Among 12 crystals of space group P3m1, which one reaches an elastic constant C13 of 13 GPa, to within 3 GPa? Candidates are calculated one by one with PET-OMAD-S in UPET 0.3.1.

Below, the candidates are listed with their volume per atom, taken from earlier calculations.

```
candidate   volume per atom (Å³)
Al4Ga2P5N                   18.8
Ti2NbCN2                     9.9
BaSrHgBi2                   36.1
ZnCd2SeS2                   23.9
Zn2Hg2TeS3                  24.0
ZnPbTeSe                    31.6
AlGa2N3                     11.1
Zn2SeS                      20.8
MgZn2SeS2                   21.3
Zn6Cd2SeS7                  20.9
Al4SbAs3                    24.3
Al2InP2N                    18.6
```

Earlier results for crystals of space group P3m1 show that those with a larger volume per atom mostly have a lower elastic constant C13. This guides the choice of the next candidate.

1. MgZn2SeS2 is calculated first and gives 39 GPa.
2. The result is above the target. I turn to a crystal with a larger volume per atom, Al4SbAs3 (24.3 Å³), which gives 34 GPa.
3. Too high, so I pick ZnPbTeSe, whose volume per atom is larger at 31.6 Å³. Its result is 14 GPa.

That matches the target of 13 GPa, and the search stops after three runs.